Finding the biaxial strain in the (0001) plane that gives ZrSn4Se2S8 (P3m1) the wanted mean nearest-neighbour distance

Using PBE+D3(BJ) in VASP 6.6.1, we look for the biaxial strain in the (0001) plane at which the mean nearest-neighbour distance of ZrSn4Se2S8 (P3m1) equals 2.6064 Å to within 0.0010 Å. Keep in mind that calculations are available only at 0, +0.5, +1 and +1.5 %, so the answer has to be one of these settings.

Starting at 0 %, we find 2.5997 Å. So far the result is too low. Recall that stretching a crystal usually moves its atoms apart. Following that, we try +1 % next and obtain 2.6094 Å. Fitting a straight line to the last two results suggests +0.69 %. Rounding to the nearest available setting, we run +0.5 % and get 2.6046 Å. Neither +0.5 % nor +1 % gives a result within the tolerance, although the target of 2.6064 Å lies between them and they are adjacent settings. The closest result is the one for +0.5 %, namely 2.6046 Å. A straight-line estimate between the two places the target at about +0.69 %.